Calculations with PBE, carried out in the unnamed code, are used to find the shear strain ε_xy at which AlN (zinc blende) has an energy above the undeformed crystal of 6.7 meV/atom, to within 0.5 meV/atom. At settings other than +0.29, +0.57, +0.86, +1.14, +1.43, +1.71 and +2 %, no runs could be done.

At +0.86 %, the first calculation yields 1.7 meV/atom. The current result is too low, and the energy rises as the crystal is deformed further. This fixes the side on which the next setting is chosen. At +1.43 % the calculation gives 4.8 meV/atom.

The last step went in the right direction but not far enough. The next run is at +1.71 %, further along, and gives 6.9 meV/atom. The result therefore agrees with the target of 6.7 meV/atom within the tolerance, and no further run is needed.